Using PBEsol in VASP 6.6.1, I went through 14 crystals of space group P-3m1 one at a time to find one with a volume per atom of 10.2 Å³, allowing 0.8 Å³.

For every candidate the mean atomic mass was already available, as listed below.

```
candidate  mean atomic mass (u)
Y3Te2Se                   100.1
Si                         28.1
AuPdSn2                   135.2
MgAl2C2                    20.5
RbK2Cl3                    45.0
B2O                        12.5
TiSi                       38.0
Zn2CdN2                    54.2
Sr2PbSe3                  103.2
Rb2BaO2                    68.1
Ni                         58.7
CaH2O2                     14.8
Lu2MgH6                    42.3
ScAl2As3                   53.9
```

For crystals of space group P-3m1, a higher mean atomic mass had mostly gone with a larger volume per atom in earlier results. I chose candidates with that in mind.

The search began with ScAl2As3, for which I got 18.7 Å³. That was too high, so I took a crystal with a lower mean atomic mass next: CaH2O2, with a mean atomic mass of 14.8 u. It gave 10.4 Å³. That matched the target of 10.2 Å³ within the tolerance, which made this crystal the answer.